Dependence of the volume per atom of Zn3Se2S (I-4m2) on the strain along [001] under uniaxial stress

The aim is to find the strain along [001] under uniaxial stress at which the volume per atom of Zn3Se2S (I-4m2) reaches 22.468 Å³, within 0.009 Å³. Calculations with MACE-MPA-0 in MACE are used to answer this. Calculations are available only at the settings -3, -2, -1 and 0 %.

Starting at 0 %, the calculation produces 22.529 Å³. At this stage the value was too high. It is known that stretching a crystal usually gives it more volume. The search therefore turned to -2 %, and the result was 22.411 Å³. From the last two runs, a linear estimate puts the target at roughly -1.0 %. At -1 %, the nearest setting available, the result is 22.470 Å³. This is close enough to the target of 22.468 Å³, and the search stops.